Calculations with PBEsol, run in the unnamed code, are used here to find the share of F replaced by Cl that brings the volume per atom of LiF (rock salt) to 16.3 Å³ within 0.4 Å³. Not every setting is open to calculation. Runs can be carried out at 0, 25, 50, 75 and 100 % only.

The search opens at 0 %, with a result of 8.0 Å³. A shortfall at the very edge of the range tells us where not to look. The search therefore continues on the one remaining side with 50 %, which returns 12.7 Å³. Going by a straight line through the last two runs, the target should be near 88 %. The nearest setting, 100 %, produces 16.2 Å³. With that, the target of 16.3 Å³ is met within the tolerance after three runs.